# Reaching a target lattice parameter a in CaO (rock salt) through the pressure

Runs with SCAN+rVV10 in VASP 6.6.1 were used to locate the pressure at which the lattice parameter a of CaO (rock salt) equals 4.7946 Å to within 0.0070 Å. The set of possible settings is fixed: 0, 4, 8 and 12 GPa.

At 8 GPa, the first calculation gives 4.6925 Å.

So far the value is too low. The next setting follows from the fact that pressure usually shortens the lattice parameters, which points to 0 GPa. Its result is 4.7933 Å.

That meets the target within the tolerance, and the search ends there.